# Searching crystals of space group P6_3/mmc for a chosen maximum zone-centre phonon frequency without LO shift

The question was which of 12 crystals of space group P6_3/mmc had a maximum zone-centre phonon frequency without LO shift of 373 cm⁻¹, within 20 cm⁻¹. We calculated the maximum zone-centre phonon frequency without LO shift one candidate at a time, with PBE in Quantum ESPRESSO.

The table below gave the volume per atom for every candidate, taken from earlier calculations.

```
candidate,volume per atom (Å³)
CsMgCl3,30.163
AlAuO2,11.514
Li3Bi,21.128
GaInO3,11.945
Au,17.937
AlAuS2,19.886
Li3As,16.105
Hf2SN2,14.456
NaHgSb,30.372
LiAlC,12.112
AlAuSe2,23.662
NaNbS2,18.052
```

Earlier work on crystals of space group P6_3/mmc had shown that a larger volume per atom mostly meant a lower maximum zone-centre phonon frequency without LO shift, so we chose accordingly.

1. The first candidate was Hf2SN2, and its maximum zone-centre phonon frequency without LO shift came out as 627 cm⁻¹.
2. That was too high, so the next crystal had a larger volume per atom. It was AlAuSe2, with 23.662 Å³, and it gave 372 cm⁻¹.

So this crystal was the one, and the search ended.